For AlGaSbP (P3m1), the biaxial strain in the (0001) plane is sought at which the density equals 4.123 g/cm³ within a tolerance of 0.009 g/cm³. The calculations are done with PET-OMAD-S in UPET 0.3.1. Calculations can be carried out only at the following settings: 0, +1, +2 and +3 %.

Starting at +1 %, the calculation gives 4.181 g/cm³. It is known that stretching a crystal usually lowers its density. As the value so far is too high, the next setting lies on the side this indicates, and the run at +3 % gives 4.060 g/cm³.

The straight line through the two most recent results meets the target at roughly +2.0 %. At +2 %, the nearest setting available, the result is 4.120 g/cm³. This is within the tolerance, and the search ends here.

The table below summarises every run described so far, arranged in the order of execution.

\begin{tabular}{lr}
\hline
strain (\%) & density (g/cm³) \\
\hline
1 & 4.181 \\
3 & 4.060 \\
2 & 4.120 \\
\hline
\end{tabular}